Which pressure gives GeSnCS (R3m) the wanted mean nearest-neighbour distance

Aim: find the pressure at which GeSnCS (R3m) has a mean nearest-neighbour distance of 2.1636 Å, within 0.0040 Å. Calculations with PET-OMAD-S in UPET. Runs can be set up at 0, 4, 8 and 16 GPa. Intermediate settings are not possible.

Initial setting 8 GPa. Result: 2.1414 Å. With the value too low, 4 GPa is taken next, since pressure usually brings the atoms closer together. Obtained: 2.1618 Å. The target was 2.1636 Å, and this result is within tolerance. Done.